I wanted to know at which biaxial strain in the (0001) plane the volume per atom of SiC (P6_3mc) reaches 10.19 Å³, within 0.02 Å³. I answered this with calculations using Vashishta in LAMMPS 22 Jul 2025. I can only run the calculation at the following settings: -1.5, -0.75, 0, +0.75 and +1.5 %.

At +0.75 %, the first run gives 10.40 Å³. So far the value is too high. Since stretching a crystal usually gives it more volume, I moved to −0.75 %, which gives 10.19 Å³. That result lies close enough to the target of 10.19 Å³, and the search stops after two runs.